**Target bulk modulus: a search among crystals of space group R3m**

The question is which of 11 crystals of space group R3m has a bulk modulus of 56 GPa, within 3 GPa. We calculate the bulk modulus one candidate at a time with vdW-DF-cx in SIESTA.

For each candidate, the volume per atom from earlier calculations is listed below.

| candidate | volume per atom (Å³) |
|---|---|
| Mg2PBr | 27.919 |
| Al2PN | 15.321 |
| MgZn4Se2S3 | 22.059 |
| GeTe | 27.736 |
| InSe | 29.776 |
| ZnGeN2 | 11.813 |
| Mg2PI | 30.524 |
| Mg2PCl | 25.803 |
| AlCdSbSe | 29.203 |
| GePbSeS | 24.542 |
| Hg2PI | 31.409 |

Earlier work on crystals of space group R3m gives a useful rule of thumb: larger volume per atom, mostly lower bulk modulus. That is what steers the next pick.

First up is Mg2PBr, with a bulk modulus of 29 GPa. We fell short, so the next pick has a smaller volume per atom. That is MgZn4Se2S3, with 22.059 Å³, giving 63 GPa. A straight line through the last two results puts the target at a volume per atom of about 23.265 Å³. Of the crystals left, GePbSeS comes nearest, at 24.542 Å³, and it gives 58 GPa. This is the crystal we were looking for, so the search stops after three runs.